A set work function sought among films with (100) faces

Aim of this series: pick out, from 12 films with (100) faces, a crystal with a work function of 3.7 eV within 0.1 eV, calculating one candidate at a time with PBEsol in Quantum ESPRESSO. For each candidate the mean nearest-neighbour distance had been calculated before. The table gives these values.

| candidate | crystal structure | film | mean nearest-neighbour distance (Å) |
|---|---|---|---|
| WP2(100) | C2/m | 11.1 Å | 2.4012 |
| TiWSi2(100) | Imm2 | 7.7 Å | 2.5127 |
| NiAs2(100) | Pnnm | 4.7 Å | 2.2477 |
| LiZr(100) | P4/nmm | 6.0 Å | 2.9476 |
| Sc2AlIn2N5(100) | C2/m | 9.1 Å | 2.1088 |
| ZrSiSe(100) | P4/nmm | 9.0 Å | 2.6368 |
| NiIrSi2(100) | Pmn2_1 | 6.9 Å | 2.2886 |
| Hf2TiNbSi4(100) | – | 7 Å, Nb at the surface | 2.4829 |
| Ti2O3(100) | Pnma | 11.7 Å | 1.9796 |
| WMoSi2Ge2(100) | C2/m | 4.0 Å | 2.5227 |
| ZrTa2(100) | I4/mmm | 6.7 Å | 2.7596 |
| SrPd2Ge2(100) | I4/mmm | 4.4 Å | 2.5646 |

For films with (100) faces, earlier results showed mean nearest-neighbour distance and work function moving in opposite directions: where the mean nearest-neighbour distance was larger, the work function was mostly smaller. The candidates were chosen accordingly.

1. The first crystal calculated was TiWSi2(100), with a result of 4.0 eV.
2. To bring the value down toward the target, a larger mean nearest-neighbour distance was tried: ZrSiSe(100), at 2.6368 Å, which gave 4.5 eV.
3. The run on ZrSiSe(100) did not follow the rule of thumb and took the result away from the target. Other factors besides the mean nearest-neighbour distance were at work. The search went on. Result too high. Moved to a larger mean nearest-neighbour distance with LiZr(100) (2.9476 Å): 3.1 eV.
4. From a straight line through the last two points, the target lay at a mean nearest-neighbour distance of about 2.8144 Å. ZrTa2(100), at 2.7596 Å, was the closest match left, and it gave 3.7 eV.

That matched the target of 3.7 eV within the tolerance, and the search among crystals stopped here.